We want a crystal among 9 crystals of space group P2_1 whose minimum direct gap is 3.99 eV to within 0.10 eV. Each candidate is calculated separately with r2SCAN in GPAW 26.7.0. From earlier calculations, the candidates have the following volumes per atom:

| candidate | volume per atom (Å³) |
|---|---|
| ZrGeO4 | 10.572 |
| SiCO4 | 10.577 |
| KAgGeS3 | 25.285 |
| Ge4SnC | 19.986 |
| SiGe4Sn | 24.048 |
| ZrHfO4 | 11.636 |
| LiAgGeS3 | 21.408 |
| NaAgGeS3 | 23.800 |
| YNbO4 | 11.962 |

In earlier results on crystals of space group P2_1, the minimum direct gap was mostly smaller for those with a larger volume per atom. This trend guides the choice.

For NaAgGeS3, the first candidate, the calculated minimum direct gap is 1.89 eV. This is too low, so the next candidate has a smaller volume per atom: Ge4SnC, at 19.986 Å³. It gives 0.71 eV. Ge4SnC goes against the rule of thumb, since its result lies further from the target. The volume per atom alone does not decide the outcome. To raise the value, the next choice has a smaller volume per atom: ZrGeO4, with 10.572 Å³, giving 3.95 eV. This is the crystal the search was looking for. It took three runs.